Screening crystals of four elements for a target maximum zone-centre phonon frequency without LO shift

Among 12 crystals of four elements, one with a maximum zone-centre phonon frequency without LO shift of 589 cm⁻¹, within 20 cm⁻¹, was sought. Candidates were calculated one after another with PBEsol+D3(BJ), using GPAW.

The mean atomic mass was already known for each candidate and is listed below.

| candidate | structure | mean atomic mass (u) |
|---|---|---|
| Li2Ga2TeSe3 | C2 | 65 |
| Al2InBP4 | P3m1 | 38 |
| Al2Se2BrCl | Pmm2 | 55 |
| KLiSnN2 | P-4m2 | 39 |
| AlTlAsP | R3m | 84 |
| BeCdSeS | P3m1 | 58 |
| GaBSbP | P3m1 | 58 |
| Zn4TeSe2S | P3m1 | 72 |
| AlInAsP | R3m | 62 |
| Cs2InAgBr6 | Fm-3m | 97 |
| Ga4Te2SeS | P3m1 | 81 |
| AlInSbP | Pmm2 | 74 |

Earlier results for crystals of four elements showed that those with a higher mean atomic mass mostly had a lower maximum zone-centre phonon frequency without LO shift, and this guided the choice of candidates.

AlInSbP was calculated first. Its maximum zone-centre phonon frequency without LO shift was 390 cm⁻¹. To raise the value, Al2Se2BrCl was calculated next, its mean atomic mass being 55 u and thus lower. The result was 396 cm⁻¹. Too low. The search moved to a lower mean atomic mass and chose Al2InBP4, at 38 u, which gave 690 cm⁻¹. A straight line through the last two results put the target at a mean atomic mass of about 44 u. Of the remaining candidates, KLiSnN2 came nearest, at 39 u, and it gave 578 cm⁻¹. The search ended here, since this was the crystal that had been sought.